# Silver-doped crystals: locating a target change in volume per atom

The task is to find a crystal with a change in volume per atom of 1.5 %, within 0.2 %, among 11 silver-doped crystals. The change in volume per atom of each candidate is computed separately with PBEsol in VASP. For each candidate, the distance to the site's neighbours from earlier calculations is:

```
candidate,crystal structure,defect,mean distance to neighbours (Å)
AlPt,P2_13,"Ag-doped, cell of 32 atoms",2.6742
MgZnSe2,I-42d,"Ag-doped, cell of 32 atoms",2.5848
LiMg7,P-6m2,"Ag-doped, cell of 32 atoms",3.0930
CuBi2,I4/mcm,"Ag-doped, cell of 24 atoms",3.0579
Cd2HgTe2Se,P3m1,"Ag-doped, cell of 24 atoms",2.6777
CuP2,P2_1/c,"Ag-doped, cell of 24 atoms",2.4928
Hf2PtIrSi2,Pmc2_1,"Ag-doped, cell of 24 atoms",2.5281
Au,fcc,"Ag-doped, cell of 27 atoms",2.8767
ZnGeN2,R3m,"Ag-doped, cell of 28 atoms",2.1577
Mg4H7F,Amm2,"Ag-doped, cell of 24 atoms",1.9256
SrPb3Se2S2,R-3m,"Ag-doped, cell of 32 atoms",2.9239
```

The choice is guided by a trend seen in earlier results for silver-doped crystals: a larger distance to the site's neighbours mostly comes with a smaller change in volume per atom. We begin with Ag-doped Hf2PtIrSi2 and obtain 0.6 %. This is too low, so a crystal with a smaller distance to the site's neighbours is tried next: Ag-doped ZnGeN2, whose distance to the site's neighbours is 2.1577 Å. It gives 1.6 %. The result meets the target of 1.5 %, so this is the crystal that was looked for.